### Density across crystals that contain molybdenum: a search for a target value

The target is a density of 7.4 g/cm³, with a tolerance of 0.2 g/cm³. We compute candidates from 14 crystals that contain molybdenum one after the other, using r2SCAN in the unnamed plane-wave code. We start from the mean atomic mass, which is known for all candidates:

| candidate | structure | mean atomic mass (u) |
|---|---|---|
| WMoPb2O8 | I-4 | 68.5 |
| ZnMoN2 | P6_3/mmc | 47.3 |
| W2MoO9 | Cmmm | 50.6 |
| CsCuMoS4 | F-43m | 60.1 |
| TaWMo2 | Heusler | 139.2 |
| V2Mo2Si7Ge | Cm | 46.9 |
| Ti2MoCN2 | P3m1 | 38.6 |
| HfMoN2 | P-3m1 | 75.6 |
| TiMo | R-3m | 71.9 |
| TaWMoP3 | P-6 | 92.3 |
| InMo3 | P4/mmm | 100.7 |
| NbRuMo2 | F-43m | 96.5 |
| TaWMo2P4 | Pmm2 | 85.1 |
| TiMo2CN2 | P-6m2 | 46.6 |

Among crystals that contain molybdenum, a higher mean atomic mass mostly goes with a higher density, according to earlier results. We use this to pick the next candidate. The search opens with W2MoO9. Its density is 5.6 g/cm³. The result lies below the target. We move to a higher mean atomic mass and choose WMoPb2O8 (68.5 u), which yields 7.6 g/cm³. This crystal matches the target of 7.4 g/cm³, and the search stops after two runs.